Target: a change in volume per atom of 1.02 % ± 0.06 %, sought among 11 oxygen-doped crystals that contain nitrogen. Each candidate is a separate PBE calculation in VASP.

Values of distance to the site's neighbours from earlier calculations are listed for every candidate below.

| candidate | crystal structure | defect | mean distance to neighbours (Å) |
|---|---|---|---|
| Zr4C3N | Pm-3m | O-doped, cell of 32 atoms | 2.3986 |
| Si5GeN8 | I-4 | O-doped, cell of 28 atoms | 1.8904 |
| Al5GaN6 | P3m1 | O-doped, cell of 48 atoms | 1.9649 |
| Ga2InN3 | P3m1 | O-doped, cell of 36 atoms | 2.1060 |
| Sc3GaN4 | Pm | O-doped, cell of 32 atoms | 2.2191 |
| Sc3InN4 | Fmmm | O-doped, cell of 32 atoms | 2.3344 |
| Nb2W3C2N3 | P-6m2 | O-doped, cell of 40 atoms | 2.2607 |
| ZrHfNbN3 | Imm2 | O-doped, cell of 30 atoms | 2.3863 |
| Al2GaIn3N6 | P3m1 | O-doped, cell of 36 atoms | 2.1583 |
| AlGa3AsN3 | P3m1 | O-doped, cell of 32 atoms | 2.0663 |
| WMoN2 | P3m1 | O-doped, cell of 32 atoms | 2.2894 |

The choice was guided by earlier results for oxygen-doped crystals that contain nitrogen: where the distance to the site's neighbours is larger, the change in volume per atom is mostly smaller.

First candidate: O-doped AlGa3AsN3, 1.29 %. With the result too high, the next choice is O-doped Al2GaIn3N6, which has a larger distance to the site's neighbours (2.1583 Å). The calculation gives 1.04 %. As this is close enough to the target of 1.02 %, no further crystals were examined.